## Screening crystals of four elements by maximum zone-centre phonon frequency without LO shift

One at a time, 10 crystals of four elements are calculated with PET-OMat-S in UPET until one reaches a maximum zone-centre phonon frequency without LO shift of 140 cm⁻¹, within 10 cm⁻¹. From earlier calculations, the candidates have the following mean nearest-neighbour distances:

| candidate | mean nearest-neighbour distance (Å) |
|---|---|
| VPt7Si5Ge3 (Pm) | 2.4703 |
| AlCoAgAs (Pm) | 2.4370 |
| TaAlMoC (P6_3mc) | 2.3019 |
| TiNbV2N4 (P3m1) | 2.0066 |
| ZrHfTi2N2 (Cmmm) | 2.1472 |
| HfNiRuSi2 (I-4m2) | 2.4451 |
| Hf4AlInC2 (P-6m2) | 2.4719 |
| W3MoSi7Ge (Pm) | 2.6084 |
| Al4Ni2AgRu (P4/mmm) | 2.5767 |
| CdSn2Te2Se (P3m1) | 2.9964 |

Within crystals of four elements, earlier results indicate that the maximum zone-centre phonon frequency without LO shift is mostly lower where the mean nearest-neighbour distance is larger. This guides which candidate comes next.

First calculated is TiNbV2N4: 695 cm⁻¹. Too high, so the search moves to a larger mean nearest-neighbour distance and takes W3MoSi7Ge (2.6084 Å), which yields 415 cm⁻¹. Above the target. Next is CdSn2Te2Se, whose mean nearest-neighbour distance is larger at 2.9964 Å, giving 144 cm⁻¹. With this result, the crystal sought is found after three runs.